The search varies the biaxial strain in the (0001) plane until the minimum optical phonon frequency of MgGeN2 (P3m1) matches 159 cm⁻¹ within 1 cm⁻¹, using PBEsol in Quantum ESPRESSO. Runs are possible at 0, +1, +2 and +3 % only.

The search begins at 0 %, which yields 155 cm⁻¹.

The opening run takes the outermost setting and falls short of the target. No setting lies further out, so the next candidate is +1 %. It gives 158 cm⁻¹. This lies within the tolerance, so the search stops here.